We want the biaxial strain in its plane at which GeBiSbTe4 (single layer) has a mean nearest-neighbour distance of 2.975 Å, with a tolerance of 0.001 Å. Each run is a PBEsol calculation in GPAW. For this question, the set of allowed settings is fixed: -0.5, 0, +0.5 and +1 %.

The first setting tried is 0 %, which gives 2.966 Å.

The next run uses +0.5 % and gives 2.971 Å. This choice follows from two facts: the value so far is too low, and stretching a crystal usually moves its atoms apart.

The linear estimate from the last two runs is about +0.90 %. At +1 %, the nearest available setting, the result is 2.975 Å.

No further runs are needed, because this value is within the tolerance. In total, the search took three runs.

All runs from this section are collected in the following table, in the order they were carried out.

```
strain (%),mean nearest-neighbour distance (Å)
0,2.966
0.5,2.971
1,2.975
```